Target: a formation energy of -0.58 eV/atom for ZnCd3Te4 (Cm), within 0.02 eV/atom. The setting varied is share of Cd replaced by Mg, and each run uses PBEsol in VASP 6.6.1. No settings other than 0, 33.3, 66.7 and 100 % are available for calculation.

Starting at 0 % gives -0.37 eV/atom.
An extreme setting was tried first and gave too high a value. The remaining options all lie on one side, so 66.7 % comes next: -0.59 eV/atom.
That meets the target of -0.58 eV/atom within the tolerance, and the search stops after two runs.